There are 10 films that contain carbon to choose from. The target is an ionisation energy of 5.56 eV, with a tolerance of 0.10 eV. The candidates are calculated one after another with r2SCAN in VASP.

We begin with known values. The following table gives the mean nearest-neighbour distance of each candidate from earlier calculations.

| candidate | crystal structure | film | mean nearest-neighbour distance (Å) |
|---|---|---|---|
| Si4C(11-20) | R3m | 3.5 Å | 2.0189 |
| CaCN2(11-20) | R-3m | 3.7 Å | 1.4942 |
| MgAl2C2(10-11) | P-3m1 | 5.2 Å | 2.0585 |
| SiC(100) | C2/m | 10.0 Å | 1.7241 |
| K2PtC2(11-20) | P-3m1 | 7.6 Å | 2.0332 |
| CaC2(010) | C2/c | 6.1 Å | 1.6639 |
| ZrSiC2(11-20) | R3m | 4.9 Å | 1.9302 |
| Mg2C(110) | antifluorite | 7.7 Å | 2.2661 |
| Cs2PtC2(11-20) | P-3m1 | 8.6 Å | 2.1545 |
| LiC(100) | Immm | 9.1 Å | 1.7119 |

Among films that contain carbon, a larger mean nearest-neighbour distance mostly goes with a lower ionisation energy. This is known from earlier results. It helps us choose the next candidate. First, Cs2PtC2(11-20) is calculated. The result is 2.06 eV. Since the value is too low, the search moves to a smaller mean nearest-neighbour distance. The next candidate is CaCN2(11-20), with 1.4942 Å. It gives 5.55 eV. The result lies within the tolerance. This crystal is the answer, found after two runs.